### Finding a match in Debye temperature among crystals of two elements

The goal is to find, among 14 crystals of two elements, a crystal whose Debye temperature is 378.3 K to within 30.0 K. The Debye temperature was computed with PET-OMAD-S in UPET, candidate by candidate. Known mean atomic mass for all candidates:

```
candidate     structure  mean atomic mass (u)
Nb8In            I4/mmm                  95.3
Ge7Pb3              R3m                 113.0
Li2O       antifluorite                  10.0
CdSe        zinc blende                  95.7
Nb2Ag              Fmmm                  97.9
SrB6              Pm-3m                  21.8
CdO           rock salt                  64.2
BeTe        zinc blende                  68.3
SrZn5            P6/mmm                  69.1
Si11Ge             Pmm2                  31.8
AlAs           wurtzite                  51.0
CsI           CsCl type                 129.9
GaPt              P2_13                 132.4
GaP             WC type                  50.3
```

The earlier results for crystals of two elements point to a trend: a higher mean atomic mass mostly goes along with a lower Debye temperature. That's what guides the choice here. First up: CsI, with a Debye temperature of 120.9 K. The value falls short, so the search moves to a lower mean atomic mass. CdSe, with 95.7 u, comes out at 177.7 K. Since the result is below the target, I picked a crystal with a lower mean atomic mass, CdO with 64.2 u, and got 347.3 K. Going by a straight line through the last two results, the target sits at roughly 58.4 u in mean atomic mass. Next is AlAs (51.0 u), the closest match left, at 361.4 K. This one meets the target of 378.3 K, so the search ends here after four runs.